Target for CsCuO2 (Cmcm): volume per atom of 22.3 Å³, tolerance 0.1 Å³. The setting varied is biaxial strain in the (001) plane. Calculations use PET-MAD-S 1.6 in UPET. The grid of settings is fixed at -1.5, -0.75, 0, +0.75 and +1.5 %, so every run has to use one of these.

First run at +0.75 % gives 22.0 Å³. Current result: too low. Because stretching a crystal usually gives it more volume, +1.5 % is the setting to try next. The run gives 22.4 Å³. That meets the target of 22.3 Å³ within tolerance. Search closed after two runs.